# Finding a crystal of a chosen density among crystals that contain oxygen

Among 11 crystals that contain oxygen, one with a density of 5.26 g/cm³, within 0.20 g/cm³, is to be found. Candidates are calculated one at a time with PBEsol in VASP 6.6.1.

The candidates, with their known mean atomic mass:

| candidate | structure | mean atomic mass (u) |
|---|---|---|
| LaB2BrO4 | P-1 | 38 |
| ScTiSb2O6 | Pmm2 | 43 |
| YIn3O6 | Pm | 53 |
| Lu3MgO | Pm-3m | 113 |
| ZnBeO2 | C2/m | 27 |
| KPH2SeO3 | Cm | 25 |
| TiTaNbVO8 | Pmm2 | 42 |
| MgO2 | R-3m | 19 |
| LaAlO3 | R-3c | 43 |
| Zr3GeO8 | I-42m | 40 |
| Zr2AlAgO6 | Pmm2 | 41 |

Earlier results for crystals that contain oxygen show that those with a higher mean atomic mass mostly have a higher density. This was used to guide the choice.

1. The first candidate is MgO2, with a density of 3.12 g/cm³.
2. To bring the result up, ScTiSb2O6 is calculated next, with a higher mean atomic mass of 43 u. It gives 5.38 g/cm³.

The crystal sought has been found.